### Finding the pressure that gives ScCu2 (I4/mmm) a target lattice parameter c

This page tracks a search for the pressure that brings the lattice parameter c of ScCu2 (I4/mmm) to 8.0115 Å within 0.0100 Å, with each run done in GPAW at the PBEsol level. Only the settings 0, 5, 10 and 15 GPa are available for runs, so the search is limited to these.

A first run at 10 GPa comes out at 8.0836 Å.

Our current value is too high. Physics points the way here: pressure usually shortens the lattice parameters. Following that, we moved to 15 GPa and obtained 8.0132 Å.

That does it: 15 GPa gives 8.0132 Å, within the tolerance of the target, after two runs altogether.